### Choosing among crystals that contain zinc by volume per atom

The task is to find, among 14 crystals that contain zinc, a crystal whose volume per atom is 20.799 Å³. A deviation of 0.700 Å³ is allowed. The calculations use WC in GPAW, one crystal after another. The table lists the known mean atomic mass of each candidate.

```
candidate    structure  mean atomic mass (u)
ZnCu         CsCl type                  64.5
Sc4ZnCdO8        F-43m                  34.7
ZnS2              Pa-3                  43.2
MgZnO2             R3m                  30.4
ZnNi            P4/mmm                  62.0
MgZnCdTe3         P3m1                  97.5
ZnSnP2           I-42d                  61.5
Mg3ZnS4          P-43m                  33.3
Mg3Zn3Se2S4       P3m1                  46.3
ZnS           wurtzite                  48.7
Zn2HgTe2Se       I-4m2                 110.9
ZnCO3             R-3c                  25.1
Zn2TeSe          P-6m2                  84.3
Mg2ZnPd        Heusler                  55.1
```

What do earlier results tell us? For crystals that contain zinc, the volume per atom is mostly larger when the mean atomic mass is higher. We pick candidates with this in mind.

1. The first candidate is ZnNi. Its volume per atom comes out as 11.534 Å³.
2. The value falls short of the target. Next is MgZnCdTe3, with a higher mean atomic mass, namely 97.5 u. The calculation gives 31.639 Å³.
3. Draw a straight line through the last two points. It meets the target near a mean atomic mass of 78.4 u. The closest remaining candidate is Zn2TeSe (84.3 u). The result is 20.637 Å³.

The search ends here, since this crystal is the one we looked for.